I have 14 crystals that contain selenium to choose from, and I want one with a Fermi velocity of 2.92 ×10⁵ m/s within 0.20 ×10⁵ m/s. I compute the Fermi velocity for one candidate at a time, with WC in SIESTA 5.4.2.

Earlier calculations already provide the mean nearest-neighbour distance of each candidate. I list these values here.

<table>
<tr><th>candidate</th><th>mean nearest-neighbour distance (Å)</th></tr>
<tr><td>Zn2TeSe (P4/mmm)</td><td>2.7604</td></tr>
<tr><td>CdSe (rock salt)</td><td>2.8117</td></tr>
<tr><td>ZnSe (rock salt)</td><td>2.6622</td></tr>
<tr><td>ScSe (rock salt)</td><td>2.7162</td></tr>
<tr><td>Zn2SeS (R-3m)</td><td>2.5678</td></tr>
<tr><td>HgAsSe2 (R-3m)</td><td>2.8076</td></tr>
<tr><td>GaCuSeO (R3m)</td><td>2.1271</td></tr>
<tr><td>CsGaSeO (Pmm2)</td><td>2.2978</td></tr>
<tr><td>Hg2SeS (R-3m)</td><td>2.7658</td></tr>
<tr><td>InSe (rock salt)</td><td>2.9342</td></tr>
<tr><td>NiSe (NiAs type)</td><td>2.4894</td></tr>
<tr><td>HgPSe2 (R-3m)</td><td>2.7303</td></tr>
<tr><td>Cd2TeSe (P4/mmm)</td><td>2.9230</td></tr>
<tr><td>HgSbSe2 (R-3m)</td><td>2.9324</td></tr>
</table>

Among crystals that contain selenium, earlier results show that a larger mean nearest-neighbour distance mostly goes with a higher Fermi velocity. I let this guide which candidate to try. The first candidate is Cd2TeSe, with a Fermi velocity of 4.58 ×10⁵ m/s. Above target, so the next candidate is ScSe, with a smaller mean nearest-neighbour distance of 2.7162 Å. It gives 6.53 ×10⁵ m/s. The rule of thumb failed for ScSe, whose result moved away from the target. The mean nearest-neighbour distance alone does not settle it, so the search continues. Since the result is too high, I moved to GaCuSeO, whose mean nearest-neighbour distance is smaller at 2.1271 Å. The result is 3.02 ×10⁵ m/s. This is the crystal I was looking for, so the search ends after three runs.